The task is to find, among 13 crystals that contain tellurium, a crystal with a volume per atom of 27.10 Å³, within 0.50 Å³. Each candidate is calculated in turn with PET-MAD-S 1.6+D3(BJ) in UPET 0.3.1.

Below, each candidate is listed with its mean atomic mass, which we already know.

| candidate | mean atomic mass (u) |
|---|---|
| WTeS (P-6m2) | 114.50 |
| Sb2TeSI2 (Pmn2_1) | 109.50 |
| GaInHgTe4 (I-4) | 127.93 |
| Bi2Sb2Te5S (C2/m) | 133.15 |
| WMoTeSe3 (P3m1) | 107.38 |
| GaBiTeSe2 (R3m) | 112.85 |
| BiSbTe3 (C2/m) | 142.71 |
| ZnCd3Te4 (P-43m) | 114.13 |
| WMoTeSeS2 (P3m1) | 91.75 |
| In2Ag2Te3Se (C2) | 113.39 |
| BiSbTe2S (R3m) | 123.60 |
| BiSbTeSe2 (P2/m) | 123.26 |
| AlGaTe2 (P3m1) | 87.98 |

For crystals that contain tellurium, earlier results suggest a simple guide: a higher mean atomic mass usually comes with a larger volume per atom.

We start with WMoTeSeS2, whose volume per atom comes out as 20.16 Å³. With the result below the target, the next choice is GaBiTeSe2, which has a higher mean atomic mass of 112.85 u. Its result is 26.97 Å³. That matches the target of 27.10 Å³, so this is the crystal we were looking for, found after two runs.